**Target mean nearest-neighbour distance of W2Te2SeS (P3m1): scan over biaxial strain in the (0001) plane**

We searched for the biaxial strain in the (0001) plane that brought the mean nearest-neighbour distance of W2Te2SeS (P3m1) to 2.557 Å, within 0.002 Å, using LDA calculations in GPAW 26.7.0. Calculations were possible only at -3, -1.5, 0, +1.5 and +3 %, so the search was restricted to these settings.

The search began with a run at 0 % and a result of 2.536 Å.
Because stretching a crystal usually moves its atoms apart, a value that was too low pointed towards +1.5 %. The run at +1.5 % gave 2.545 Å.
Drawing a straight line through the last two results gave about +3.5 % for the target. The run at +3 %, the nearest possible setting, gave 2.556 Å.
This was within the tolerance, and the search ended there.

For reference, the runs described above are given below in the order in which they were performed.

| strain (%) | mean nearest-neighbour distance (Å) |
|---|---|
| 0 | 2.536 |
| 1.5 | 2.545 |
| 3 | 2.556 |